The question is at which thickness of a film with (11-20) faces the mean nearest-neighbour distance of ScP (P6_3/mmc) reaches 2.54 Å, within 0.01 Å, and PBEsol calculations in the unnamed plane-wave code are used to find it. Only 3.7, 5.5, 7.4 and 9.2 Å are available as settings for the runs.

At 3.7 Å, the first result is 2.51 Å. The first run used the setting at the very end of the range, and its result was too low, so the search continued with the settings on the only side left, beginning with 7.4 Å. It gave 2.54 Å. This is close enough to the target of 2.54 Å, and the search ends after two runs.